## Films that contain nickel: matching a target maximum atomic spin moment

Among 11 films that contain nickel, one with a maximum atomic spin moment of 1.701 μB is sought. The tolerance is 0.090 μB. Candidates are calculated one after the other with LDA in FLEUR MaX-R8.1. The crystal structures were relaxed beforehand with PBEsol. Earlier calculations supply the density of states near the Fermi level. The table gives it for every candidate.

```
candidate       crystal structure                     film  DOS within 0.2 eV of the Fermi level (states/eV per atom)
Fe3CoNi(001)                    –  13 Å, Co at the surface                                                      1.335
Fe3Ni5Pt2(101)                  –  10 Å, Pt at the surface                                                      0.944
Co2Ni3(0001)                    –  10 Å, Co at the surface                                                      1.406
NiPt2(0001)             CdI2 type                   12.9 Å                                                      1.676
NiPdPt3(100)                    –   8 Å, Ni at the surface                                                      1.875
MnAlNi2(110)                    –   8 Å, Mn at the surface                                                      0.650
FeNi3(111)             Cu3Au type                    8.1 Å                                                      0.897
Ni2CuPt(110)                    –   8 Å, Cu at the surface                                                      1.592
CoNi(110)                  P4/mmm                    6.9 Å                                                      1.380
Mn2Fe3Ni5(101)                  –  10 Å, Mn at the surface                                                      1.050
CoNiCu2(110)                 Pmmm                    8.1 Å                                                      1.204
```

Earlier results for films that contain nickel show a trend. Those with a higher density of states near the Fermi level mostly have a smaller maximum atomic spin moment. This guides the choice. The rule applies only to films that contain nickel.

A first calculation for NiPt2(0001) gives 0.861 μB. The result is below the target. So a crystal with a lower density of states near the Fermi level comes next: CoNi(110), at 1.380 states/eV per atom. It yields 1.818 μB. The last two results suggest, on a straight line, a density of states near the Fermi level of about 1.416 states/eV per atom. The nearest candidate still open is Co2Ni3(0001) (1.406 states/eV per atom). Its result is 1.712 μB. This is the crystal sought. The search is complete.